The task is to find the share of Mo replaced by Ta that gives Mo (bcc) a lattice parameter a of 3.1500 Å. The result may differ from the target by 0.0007 Å. Each run uses EAM in LAMMPS. Runs can be carried out at 0, 3.12, 6.25 and 12.5 % and at no other settings.

A first calculation at 3.12 % yields 3.1538 Å.

The result is above the target. A single run gives no direction. So a second run follows at 6.25 %, and it gives 3.1572 Å.

The value moved away from the target. We therefore try 0 %, in the opposite direction. This gives 3.1501 Å.

The result lies within the tolerance. The search took three runs in total.